Which of 11 crystals of space group Cm that contain phosphorus has a formation energy of −0.384 eV/atom, within 0.010 eV/atom? We calculate the formation energy for one candidate at a time, using r2SCAN in GPAW. Below is the volume per atom of each candidate. These numbers are from earlier calculations.

| candidate | volume per atom (Å³) |
|---|---|
| Na2Mg2SbP | 28.40 |
| Al2AsP | 21.74 |
| TaWMoP3 | 14.93 |
| Ta3Nb3As5P | 17.22 |
| Al5InAs3P3 | 22.53 |
| TaNbAsP | 16.67 |
| Al5AsP4 | 21.04 |
| Al5Ga3As7P | 22.62 |
| Al2InAsP2 | 22.89 |
| KPH2SeO3 | 14.97 |
| In2AsP | 26.97 |

For crystals of space group Cm that contain phosphorus, earlier results show that the volume per atom and the formation energy mostly rise together. So a larger volume per atom points to a higher formation energy. I chose candidates with this in mind.

For Ta3Nb3As5P, the first candidate, we get −0.776 eV/atom. Since the result is too low, we look for a larger volume per atom. Al2InAsP2 has 22.89 Å³. Its result is −0.599 eV/atom. That value is too low. We move to a larger volume per atom and take In2AsP, whose volume per atom is 26.97 Å³. The result is −0.387 eV/atom. This result is within the tolerance, so the search is over. This is the crystal we wanted.